We searched for the strain along [110] under uniaxial stress that brings the mean nearest-neighbour distance of NiPt2Ru (P4/mmm) to 2.674 Å within 0.005 Å, using PBE in VASP. The calculations are limited to -3.6, -2.4, -1.2 and 0 %.

Starting at 0 %, we obtain 2.704 Å.

The value so far is too high. Since stretching a crystal usually moves its atoms apart, the next setting is −1.2 %, which gives 2.672 Å.

The target, 2.674 Å, is met within tolerance, and the search ends.